**Among crystals that contain phosphorus, one with the right transverse speed of sound**

One by one, 15 crystals that contain phosphorus can be calculated with PBEsol in VASP 6.6.1. The question is which of them has a transverse speed of sound of 5.71 km/s, within 0.10 km/s. The following table lists the mean nearest-neighbour distance of the candidates, known from earlier calculations.

```json
[
  {"candidate": "SiBPN4 (R3)", "mean nearest-neighbour distance (Å)": 1.498},
  {"candidate": "Hf2Nb2PC2N (I4/mmm)", "mean nearest-neighbour distance (Å)": 2.247},
  {"candidate": "KSnPBr2 (P-6m2)", "mean nearest-neighbour distance (Å)": 2.776},
  {"candidate": "Ga4SbAs2P (P3m1)", "mean nearest-neighbour distance (Å)": 2.442},
  {"candidate": "Ga4AsP3 (P-43m)", "mean nearest-neighbour distance (Å)": 2.372},
  {"candidate": "In4SbAs2P (P-42m)", "mean nearest-neighbour distance (Å)": 2.625},
  {"candidate": "GaB3P4 (P-43m)", "mean nearest-neighbour distance (Å)": 2.041},
  {"candidate": "BP (zinc blende)", "mean nearest-neighbour distance (Å)": 1.958},
  {"candidate": "CaZn2P2 (P-3m1)", "mean nearest-neighbour distance (Å)": 2.506},
  {"candidate": "GaIn3P4 (P-4m2)", "mean nearest-neighbour distance (Å)": 2.482},
  {"candidate": "Ga4Sb3P (P-43m)", "mean nearest-neighbour distance (Å)": 2.503},
  {"candidate": "GaP (Pa-3)", "mean nearest-neighbour distance (Å)": 2.324},
  {"candidate": "AlGa2AsP2 (I-4m2)", "mean nearest-neighbour distance (Å)": 2.382},
  {"candidate": "Ga6As5P (P3m1)", "mean nearest-neighbour distance (Å)": 2.424},
  {"candidate": "AlGa2AsP2 (Imm2)", "mean nearest-neighbour distance (Å)": 2.371}
]
```

Among crystals that contain phosphorus, a larger mean nearest-neighbour distance has mostly gone with a lower transverse speed of sound in earlier results, and the search uses this to pick candidates.

We begin with Ga4AsP3. Its transverse speed of sound comes out as 3.36 km/s. That is too low, so the next candidate should have a smaller mean nearest-neighbour distance: BP, at 1.958 Å. It gives 7.38 km/s. A straight-line estimate from the last two runs calls for a mean nearest-neighbour distance of around 2.130 Å. Next comes GaB3P4, the nearest remaining candidate at 2.041 Å, which gives 5.69 km/s. This crystal meets the target, and the search stops here.